**Searching crystals of space group Pm for a wanted longitudinal speed of sound**

Which of these 15 crystals of space group Pm has a longitudinal speed of sound of 7.527 km/s, within 0.100 km/s? I answered this with PET-OMat-S calculations in UPET, one candidate after another.

I already have the mean atomic mass for all candidates, as follows.

| candidate | mean atomic mass (u) |
|---|---|
| YInN2 | 57.9 |
| Zr2TiPtSi4 | 67.2 |
| TiNi6Ir2Si3 | 72.4 |
| AlGa2In3P6 | 58.1 |
| Zr3NiSi4 | 55.6 |
| PdPt3Ge4 | 122.8 |
| Pb8Te3SeS4 | 140.5 |
| ZrCu2PbSe4 | 92.7 |
| TiNiWMoGe8 | 80.6 |
| Mn5Ni4Pt3 | 91.2 |
| CdCu3O4 | 45.9 |
| Si3GeSnC3 | 39.0 |
| Mn3AuIrMo3 | 105.2 |
| Al2In2SbAs3 | 78.8 |
| ZrZnAl2N4 | 33.3 |

In earlier results for crystals of space group Pm, the mean atomic mass and the longitudinal speed of sound mostly move in opposite directions, with a higher mean atomic mass usually meaning a lower longitudinal speed of sound. This guides my choice.

The first run, on YInN2, gives 6.127 km/s.

The result is too low. Next is Si3GeSnC3, whose mean atomic mass is lower at 39.0 u, and it gives 7.463 km/s.

That matches the target of 7.527 km/s, so the search ends here after two runs.